## Finding a crystal with a chosen substitution energy among point defects in crystals that contain carbon

Which of 8 point defects in crystals that contain carbon has a substitution energy of 2.81 eV, within 0.10 eV? To find out, I calculated the substitution energy with r2SCAN+SOC in the unnamed code for one candidate after another. Earlier calculations give the change in volume per atom for all candidates. I list them below.

| candidate | crystal structure | defect | change in volume (%) |
|---|---|---|---|
| Zr2TaSiC4 | P3m1 | P-doped, cell of 32 atoms | −0.09 |
| Nb2GaC | P6_3/mmc | Ge-doped, cell of 32 atoms | −0.10 |
| HfC | rock salt | Br-doped, cell of 32 atoms | 3.72 |
| Zr3TaC4 | Pm-3m | Hf-doped, cell of 32 atoms | −0.29 |
| SiC | R3m | Sn-doped, cell of 40 atoms | 2.44 |
| Zr2NbC2N | P-3m1 | W-doped, cell of 24 atoms | −0.89 |
| Sc4C3 | I-43d | Ti-doped, cell of 56 atoms | −0.63 |
| Ti3WC4 | R-3m | Zr-doped, cell of 32 atoms | 1.83 |

For point defects in crystals that contain carbon, the earlier data suggest a pattern: the change in volume per atom and the substitution energy mostly rise together. So when I needed a higher substitution energy, I looked at candidates with a larger change in volume per atom.

The first candidate was Zr-doped Ti3WC4. Its substitution energy came out as 0.57 eV.

The value lies below the target, so I went on to Br-doped HfC, whose change in volume per atom is larger (3.72 %). It gave 2.81 eV.

The value is close enough to 2.81 eV, so this crystal is the one I wanted, found after two runs.